Calculations with PET-OMat-S in UPET were used to find the biaxial strain in the (001) plane giving ScAg (CsCl type) an in-plane stress of 0.368 GPa, within 0.050 GPa. Runs were possible only at the following settings: -1, -0.5, +0.5 and +1 %.

The first run, at -0.5 %, gave -0.237 GPa. The result up to this point was too low, and more stretching needs more tensile stress. The search therefore went on with +1 %, which gave 0.503 GPa. A linear estimate from the last two runs put the target at about +0.73 %. The run was made at +0.5 %, the nearest available, and gave 0.245 GPa. Neither +0.5 % nor +1 %, adjacent among the available settings, gave a result within the tolerance, although 0.368 GPa lay between their results. Interpolating linearly between the two suggested about +0.74 %. The better result came from +0.5 %, with 0.245 GPa.